To find the biaxial strain in the (0001) plane at which In2SeS (R3m) has a volume per atom of 28.00 Å³ (within 0.04 Å³), I ran a series of PBE+D3(BJ) calculations with VASP 6.6.1. We can run the calculation at -0.75, 0, +0.75 and +1.5 % and at no other setting.

At 0 %, the first result is 27.76 Å³.

At this point the result is too low. We know that stretching a crystal usually gives it more volume, so the search moves to +0.75 %, and that run gives 28.00 Å³. That falls within the tolerance, so no further runs are needed.